# Finding the strain along [100] under uniaxial stress that gives Ga2AsP (Cmm2) a wanted band gap

At which strain along [100] under uniaxial stress does Ga2AsP (Cmm2) have a band gap of 1.133 eV, within 0.008 eV? To find out, we run PBE calculations in GPAW at several settings. The crystal structures had been relaxed beforehand with a different method, PBEsol. Here the available settings are -3, -2, -1 and 0 %, and results exist for no others.

We begin at 0 % and obtain 1.197 eV. We started at one end of the available settings, and the value there is too high. Only the settings on the opposite side can help, so the next run uses -2 % and yields 1.138 eV. Since this lies within the tolerance of the target value, we stop here, having made two runs in total.